# Which of the films with (100) faces that contain tin meets a target surface energy

To find a surface energy of 0.98 J/m², within 0.03 J/m², among 12 films with (100) faces that contain tin, we evaluate the candidates one at a time with PET-OMAD-S in UPET. Previous calculations fix the mean nearest-neighbour distance of every candidate. The table below gathers these results.

```
candidate         crystal structure    film  mean nearest-neighbour distance (Å)
Si2Ge3Sn6Pb(100)                 C2   6.6 Å                               2.6736
SrSnP(100)                   P4/nmm  10.8 Å                               2.6305
Tl2SnPbTe4(100)                C2/m   7.4 Å                               3.0237
LaSn2(100)                     Cmmm   9.1 Å                               3.1344
LaCu2Sn2(100)                P4/nmm   6.8 Å                               2.6763
CuAuSn4Bi4(100)                  C2  13.2 Å                               2.7663
ZnBeGeSnP4(100)                 I-4   8.1 Å                               2.2787
Cu2AuSn(100)                   Ama2   6.5 Å                               2.6052
SnP(100)                       I4mm   7.7 Å                               2.6077
SnPb2S3(100)                   Immm   8.3 Å                               2.6728
Ni3Sn(100)                     Pmmn   8.4 Å                               2.5115
HfSnS4(100)                    P2_1  12.4 Å                               2.4508
```

For films with (100) faces that contain tin, earlier results link a larger mean nearest-neighbour distance to a lower surface energy in most cases, and the search relies on this link. The search starts with SnP(100), whose surface energy comes out at 0.75 J/m². Too low, so we pick a crystal with a smaller mean nearest-neighbour distance. The choice is HfSnS4(100), at 2.4508 Å, which gives 0.48 J/m². For HfSnS4(100), the value moves the wrong way despite its mean nearest-neighbour distance, which shows the limits of the rule of thumb. The search continues. Since the value is too low, the search moves to ZnBeGeSnP4(100), whose mean nearest-neighbour distance is smaller at 2.2787 Å. Its result is 0.99 J/m². This crystal is the one the search looks for, so the search ends.